# Search among crystals of space group P6_3/mmc for a crystal with a prescribed Debye temperature

Among 11 crystals of space group P6_3/mmc, one with a Debye temperature of 109.75 K, within 10.00 K, was sought. The Debye temperature was calculated for one candidate at a time with VASP at the PBEsol level. From earlier calculations, the following values of volume per atom are available for the candidates.

```
candidate,volume per atom (Å³)
Zr2RuB,16.0
CuScO2,12.6
KCuTe,28.0
BaAgAs,26.7
BaAgBi,31.9
LuAl3C3,12.0
Li2CuAs,14.6
BaLiAs,26.3
ScOs2,16.3
CsNa2,53.9
BaAgSb,30.3
```

In earlier results for crystals of space group P6_3/mmc, candidates with a larger volume per atom mostly showed a lower Debye temperature. The search is directed accordingly.

For CuScO2, calculated first, the result was 455.14 K.

A result above the target was obtained, so BaAgBi was selected, having a larger volume per atom of 31.9 Å³. The calculation gave 184.71 K.

The value exceeds the target. Accordingly, CsNa2, whose volume per atom is larger at 53.9 Å³, was calculated next and yielded 106.66 K.

The target of 109.75 K is thus met within the tolerance, and the search is concluded after three runs.